## Determination of the biaxial strain in the (0001) plane at which In2TeC (R3m) attains a target mean nearest-neighbour distance

The aim was to find the biaxial strain in the (0001) plane at which the mean nearest-neighbour distance of In2TeC (R3m) reached 2.3698 Å within 0.0020 Å. This was determined from PBEsol calculations in SIESTA 5.4.2. The grid of settings comprised -2, -1, 0, +1 and +2 % only.

A first calculation was made at +1 % and gave 2.3850 Å.

The result was too high. It is known that stretching a crystal usually moves its atoms apart. The search therefore moved to −1 %, and this run gave 2.3697 Å.

This met the target: at −1 %, the value was 2.3697 Å, after two runs in total.

Between the runs, interpolation gave about −0.99 % as the setting for exactly 2.3698 Å.